Target: a lattice parameter b of 2.949 Å for Ni4Si3Ge (Pm), within 0.020 Å, reached by adjusting the share of Ni replaced by Co. Method: LDA, in CP2K. We can perform runs at 0, 25, 50, 75 and 100 %, but at no other settings.

Run 1 is made at 0 %. It gives 3.358 Å.

The value obtained at the extreme setting used first is too high. This leaves only the settings on one side to be examined, beginning with 50 %, for which the calculation gives 3.154 Å.

The last step was not yet far enough. The next setting, 75 %, lies beyond it and gives 3.073 Å.

The direction was right and the step too short, so 100 % is tried next and yields 2.935 Å.

The result lies close enough to the target of 2.949 Å, and the search stops after four runs.